Which biaxial strain in its plane gives the target maximum zone-centre phonon frequency without LO shift in PbCl2 (single layer)

Runs in GPAW with PBEsol are used to find the biaxial strain in its plane at which the maximum zone-centre phonon frequency without LO shift of PbCl2 (single layer) comes to 182.89 cm⁻¹, to within 2.00 cm⁻¹. The available settings are 0, +1.5, +3 and +4.5 %, and no others.

The first run, at 0 %, gives 187.33 cm⁻¹. The first run used the setting at one end of the range, and its value was too high. Only settings on one side remain, so +3 % is next. It gives 171.93 cm⁻¹. Drawing a straight line through the last two results puts the target near +0.9 %. At +1.5 %, the nearest available, the value is 179.58 cm⁻¹. No available setting reaches 182.89 cm⁻¹ within the tolerance. The target sits between the neighbouring settings 0 % and +1.5 %, and a straight line between their results meets it at about +0.9 %. The nearer of the two is +1.5 %, which gives 179.58 cm⁻¹.